Calculations with PBE+D3(BJ), carried out in VASP, are used to find the pressure that brings the minimum optical phonon frequency of WS2 (R3m) to 299.6 cm⁻¹, within 0.5 cm⁻¹. Of all possible settings, only 0, 1.5, 3 and 4.5 GPa are covered by calculations.

A first calculation at 0 GPa returns 295.8 cm⁻¹. Too low a value at the very first setting, which lies at one end of the range, leaves settings on one side only. Of these, 1.5 GPa is tried next and gives 299.4 cm⁻¹. That result meets the target of 299.6 cm⁻¹ within the tolerance, so no further runs are needed.